Which of the 11 iron-doped crystals reaches a substitution energy of 2.3 eV, within 0.1 eV? We answer this by calculating candidates one at a time with PBE+D3(BJ) in VASP.

We start from the distance to the site's neighbours of each candidate, which earlier calculations provide:

```
candidate	crystal structure	defect	mean distance to neighbours (Å)
NbW2MoS8	P-6m2	Fe-doped, cell of 36 atoms	2.3232
ZrNbMo2S8	P3m1	Fe-doped, cell of 36 atoms	2.3324
WMo2S6	Cm	Fe-doped, cell of 27 atoms	2.2925
WMo3S8	Imm2	Fe-doped, cell of 24 atoms	2.3238
TaWS4	P-6m2	Fe-doped, cell of 24 atoms	2.3387
Mo4Te3Se2S3	P3m1	Fe-doped, cell of 36 atoms	2.5242
ReWMo2S8	Pmm2	Fe-doped, cell of 24 atoms	2.3386
W4Se7S	P3m1	Fe-doped, cell of 36 atoms	2.4388
VWS4	P-6m2	Fe-doped, cell of 24 atoms	2.3219
TaMoSe2S2	P-6m2	Fe-doped, cell of 24 atoms	2.4311
NbMoSe2S2	P-6m2	Fe-doped, cell of 24 atoms	2.4307
```

We let earlier results guide the search. For iron-doped crystals, those with a larger distance to the site's neighbours have mostly shown a lower substitution energy.

The search begins with Fe-doped WMo2S6, with a substitution energy of 3.1 eV.

The target lies lower, so we went to a crystal with a larger distance to the site's neighbours: Fe-doped NbMoSe2S2, at 2.4307 Å, which gives 1.9 eV.

The target lies higher, so we went to a crystal with a smaller distance to the site's neighbours: Fe-doped TaWS4, at 2.3387 Å, which gives 2.6 eV.

The search has ended without a match. Taken together, the results so far and the rule that guided the search place the wanted crystal at distance to the site's neighbours between 2.3387 Å and 2.4307 Å, but none of the untried candidates falls in that range. The nearest result came from Fe-doped TaWS4, at 2.6 eV.